In this example, the question is at which pressure the mean nearest-neighbour distance of ZrO2 (fluorite) reaches 2.1805 Å, within 0.0020 Å. To answer it, we run calculations with LDA in SIESTA. Before you choose, check which settings are available. The calculations exist only for 0, 3, 6, 9 and 12 GPa.

As a first run, we take 6 GPa. This gives 2.1634 Å. So far the value is too low. Since pressure usually brings the atoms closer together, the next setting should lie on the side this points to, so we try 3 GPa. It gives 2.1721 Å. Using a straight line through the two latest results, the estimate is about 0.1 GPa. The closest setting we can use is 0 GPa, and it yields 2.1801 Å. Since this lies within the tolerance, no further runs are needed.